### A crystal with the chosen band gap among crystals that contain magnesium

This entry searches 10 crystals that contain magnesium for one with a band gap of 3.2 eV, allowing 0.1 eV. I calculate candidates in turn with PBEsol, using Quantum ESPRESSO. The following table shows the formation energy of the candidates, as obtained in earlier calculations.

| candidate | formation energy (eV/atom) |
|---|---|
| LiMg2Au (P-3m1) | −0.37 |
| MgZnCd2O4 (Amm2) | −1.51 |
| MgZnAlGa3O8 (R3m) | −2.25 |
| Mg2SeS (R3m) | −1.31 |
| MgCd2Te3 (P3m1) | −0.52 |
| Ca2MgHgPd (Imm2) | −0.54 |
| BaMg2SbAs (C2/m) | −0.86 |
| Mg3ZnS4 (P-6m2) | −1.21 |
| Mg4SiSnO8 (F-43m) | −2.53 |
| MgCd2Hg3O6 (Cm) | −0.87 |

Among crystals that contain magnesium, the formation energy and the band gap have mostly moved in opposite directions in earlier results: where the formation energy is higher, the band gap is usually smaller. The search uses this as a guide.

1. I start with Ca2MgHgPd, which gives 0.0 eV.
2. The result is below the target. I turn to a crystal with a lower formation energy, MgZnAlGa3O8 (−2.25 eV/atom), which gives 3.2 eV.

This is the crystal that was looked for, so the search ends here.